We looked for a crystal with a minimum direct gap of 0.56 eV, give or take 0.04 eV, among 10 crystals that contain platinum. Candidates were calculated one by one with PBEsol in GPAW 26.7.0. The structures used here come from an earlier relaxation with r2SCAN. The table below gives the known mean atomic mass of each candidate.

| candidate | structure | mean atomic mass (u) |
|---|---|---|
| PtSnSe4 | Imma | 104.95 |
| K2PtC2 | P-3m1 | 59.46 |
| YPtSb | half-Heusler | 135.25 |
| Cs3PtF5 | P4/mbm | 76.53 |
| PdPtAs4 | P-1 | 100.20 |
| PtO2 | Pnnm | 75.69 |
| PtSnO4 | P2/m | 62.96 |
| PtS | P4_2/mmc | 113.57 |
| Cs2PtC2 | P-3m1 | 96.98 |
| PtSnS4 | Imma | 73.67 |

Since earlier results for crystals that contain platinum show a higher mean atomic mass mostly going with a smaller minimum direct gap, the search follows that pattern when choosing candidates. We start with PtS, which gives 0.23 eV. Since that is too low, we pick PtSnSe4, whose mean atomic mass is lower at 104.95 u. Its result is 0.42 eV. From the last two results, a straight line suggests a mean atomic mass of roughly 98.60 u. We try PdPtAs4 (100.20 u), the nearest remaining, and get 0.57 eV. This is the crystal the search was after, found after three runs.